### Pressure as a control parameter for the density of MgO (rock salt)

For MgO (rock salt), the pressure is sought at which the density comes to 3.70 g/cm³, with a tolerance of 0.02 g/cm³. The runs are PBEsol calculations performed in the unnamed code. Calculations can be carried out only at 0, 5, 10 and 20 GPa.

The search begins at 0 GPa, where the value is 3.58 g/cm³. The current value is too low. It is known that pressure raises the density. The search therefore moves to 5 GPa, which yields 3.69 g/cm³. The target, 3.70 g/cm³, is thus reached within the tolerance after two runs.